We searched for the pressure at which the shear modulus of ScN (rock salt) equals 178 GPa to within 1 GPa. All runs used PBEsol as implemented in VASP. No setting other than 0, 1.5, 3 and 6 GPa is accessible to the calculations.

The starting point was 0 GPa, which gave 166 GPa. Starting at the limit of the range, the first run gave too low a value. The remaining settings all lie on one side of it. Of these, 1.5 GPa comes next. Its run gives 169 GPa. From the last two runs, a linear estimate puts the target at about 6.0 GPa. The run at the nearest setting, 6 GPa, yielded 178 GPa. This lies within the tolerance of the target value. No further runs are needed.